### Selecting crystals that contain zinc by shear modulus

The shear modulus of 16 crystals that contain zinc is calculated one by one with MACE-MPA-0 in MACE until one comes to 31.13 GPa within 2.00 GPa.

For each candidate, the formation energy is known from earlier calculations:

| candidate | structure | formation energy (eV/atom) |
|---|---|---|
| Zn6GeO7 | C2/m | -1.31 |
| ZnCd2CuGe2O8 | Pm | -1.37 |
| Mg3ZnO4 | P4/mmm | -2.48 |
| Mg2ZnCdO4 | Amm2 | -2.02 |
| Zn3CdSe2S2 | Cmm2 | -0.72 |
| ZnSnAs2 | I-42d | -0.20 |
| Zn3AlInPt3 | Amm2 | -0.45 |
| Zn2NiPt | Pmmm | -0.40 |
| Sc4ZnCdO8 | R3m | -2.93 |
| Zn2TeSe | R3m | -0.58 |
| MgZnCd2Se4 | I-4 | -0.81 |
| Zn3CdO4 | P4/mmm | -1.30 |
| CaZnCdS3 | P3m1 | -1.05 |
| ZnHgTeS | P-4m2 | -0.35 |
| ZnHgSe2 | Cm | -0.45 |
| Zn3SeO2 | Imm2 | -1.18 |

In earlier results for crystals that contain zinc, those whose formation energy is higher mostly have a lower shear modulus. The selection follows this rule, restricted to crystals that contain zinc.

First candidate: Zn3CdSe2S2, giving 24.36 GPa. Too low: the search moves to a lower formation energy, choosing MgZnCd2Se4 (-0.81 eV/atom). The result is 16.65 GPa. MgZnCd2Se4 goes against the expected trend and lands further from the target. The formation energy alone does not decide, and the search goes on. The next candidate, Zn6GeO7, has a lower formation energy of -1.31 eV/atom and gives 52.37 GPa. The last two results, joined by a straight line, point to a formation energy of about -1.01 eV/atom. Of the remaining crystals, CaZnCdS3 (-1.05 eV/atom) is nearest, with 6.76 GPa. Drawing a straight line through the last two results gives a formation energy near -1.19 eV/atom. Zn3SeO2, with -1.18 eV/atom, is the closest left and gives 31.15 GPa. With this result the crystal meets the target of 31.13 GPa, after five runs in all.